Which pressure gives H3SeC4 (P2_1/c) a band gap of 2.10 eV? The tolerance is 0.01 eV. Runs with rVV10 in the unnamed plane-wave code settle this. Only the settings 0, 1, 2, 3 and 4 GPa are available for runs.

The search starts at 0 GPa. The value there is 2.16 eV.
The first setting tried was the outermost one available. The value it produced was too high. Only one direction is left open. The next run uses 1 GPa and returns 2.10 eV.
The tolerance is met. The search is complete after two runs.